# Target in-plane stress of CuBS2 (I-42d): determination of the biaxial strain in the (001) plane

Target: an in-plane stress of −5.4 GPa for CuBS2 (I-42d), within 0.5 GPa, set by biaxial strain in the (001) plane. Runs use PET-OMAD-S in UPET 0.3.1. Settings other than -2.4, -1.2, +1.2 and +2.4 % are not available.

The search begins at −1.2 %, giving −2.4 GPa. The value so far is too high. Since more stretching needs more tensile stress, the next setting is −2.4 %, which gives −5.1 GPa. The result is within the tolerance, so the search stops here, after two runs.